Finding the biaxial strain in the (001) plane that gives AlCuTe2 (I-42d) a set mean nearest-neighbour distance

At which biaxial strain in the (001) plane does the mean nearest-neighbour distance of AlCuTe2 (I-42d) come to 2.5545 Å, within 0.0009 Å? We find out with PBEsol in the unnamed code. We can run the calculation only at -2.4, -1.6, -0.8 and 0 %.

The search starts at 0 %, with a result of 2.5718 Å.

Here stretching a crystal usually moves its atoms apart. Our result is too high, so −1.6 % is the sensible next step. It yields 2.5600 Å.

The linear estimate from the last two runs is about −2.35 %. The nearest setting we can use is −2.4 %. The result is 2.5543 Å.

The result is within the tolerance, so no further run is needed.